### Finding the biaxial strain in the (0001) plane that gives AlGaBAs3 (P3m1) the wanted mean nearest-neighbour distance

This entry tracks the search for the biaxial strain in the (0001) plane that brings the mean nearest-neighbour distance of AlGaBAs3 (P3m1) to 2.300 Å, within 0.001 Å, using SevenNet-0 calculations in SevenNet. We only have calculations at -0.8, 0, +0.8 and +1.6 %, so those are the settings to choose from.

At 0 %, the first result is 2.292 Å.

The value so far is too low. Since stretching a crystal usually moves its atoms apart, the next setting to try is +1.6 %, which gives 2.309 Å.

A linear estimate from the last two runs points to about +0.75 %. We use +0.8 %, the closest setting available, and get 2.300 Å.

It is within the tolerance, so the search is done after three runs.